At which share of Si replaced by Ge does the density of states near the Fermi level of Si (Ia-3) come to 0.09 states/eV per atom, within 0.01 states/eV per atom? This is answered by MS2 calculations carried out in GPAW 26.7.0. All structures had been relaxed with r2SCAN before the values were calculated. Runs are restricted to 12.5, 50, 87.5 and 100 %, and no other settings can be used.

A first run is made at 87.5 %, giving 0.13 states/eV per atom. This is too high, and the direction is not yet known, so a second run is made at 100 %. It gives 0.16 states/eV per atom. The direction was wrong. A run on the other side, at 50 %, gives 0.07 states/eV per atom. The search ends without a match. The results for 50 % and 87.5 %, which are adjacent settings, bracket 0.09 states/eV per atom, yet both fall outside the tolerance. 50 % comes closest, at 0.07 states/eV per atom. Linear interpolation places the target at roughly 62 %.

All runs described above are listed below in the order in which they were made.

```
share replaced (%)  DOS within 0.4 eV of the Fermi level (states/eV per atom)
87.5                                                                     0.13
100                                                                      0.16
50                                                                       0.07
```